We search for the biaxial strain in the (001) plane that brings the volume per atom of La2Sn2O7 (Fd-3m) to 13.685 Å³ within 0.030 Å³, using PBEsol in VASP. Runs are available at -4.5, -3, -1.5 and 0 % and at no other setting.

The first run, at -3 %, gives 13.454 Å³. It is known that stretching a crystal usually gives it more volume. As the present result is too low, the search continues with -1.5 % and finds 13.685 Å³. This falls inside the tolerance, and no further run is needed.